### Finding the pressure that gives Cd2SnO4 (Pbam) the wanted volume per atom

To find the pressure for which the volume per atom of Cd2SnO4 (Pbam) equals 12.58 Å³ within 0.02 Å³, we run a series of PBEsol calculations in the unnamed code. The calculations are limited to a fixed set of settings, namely -1, 0, 0.7, 5 and 7.5 GPa.

The search begins at 0 GPa, with a result of 12.64 Å³. So far the value is too high. Since pressure lowers the volume per atom, the next run moves to the side that this points to, with 0.7 GPa, and gives 12.58 Å³. This meets the tolerance, and the search ends here, having taken two runs in total.